Finding the biaxial strain in the (001) plane that gives WSnO5 (Pm) a chosen band gap

At which biaxial strain in the (001) plane does the band gap of WSnO5 (Pm) reach 0.398 eV, within 0.010 eV? We answer this with PBEsol calculations in VASP. The calculations cover only the settings -1.5, -0.75, 0, +0.75 and +1.5 %.

We begin at +0.75 % and obtain 0.271 eV. Too low a value and only one run leave the direction open. A second calculation at +1.5 % returns 0.257 eV. Since the last change leads the wrong way, the next run goes to 0 % on the other side. It yields 0.320 eV. A straight line through the two latest runs meets the target near -1.86 %. The closest setting on offer is -1.5 %. It returns 0.499 eV. Drawing a straight line through the last two results, we expect the target at about -0.65 %. The nearest setting we can use is -0.75 %, which yields 0.394 eV. Here the result reaches the target of 0.398 eV within the tolerance, and the search ends.

The table that follows records each of these runs, arranged in the order in which they took place.

```
strain (%)	band gap (eV)
0.75	0.271
1.5	0.257
0	0.320
-1.5	0.499
-0.75	0.394
```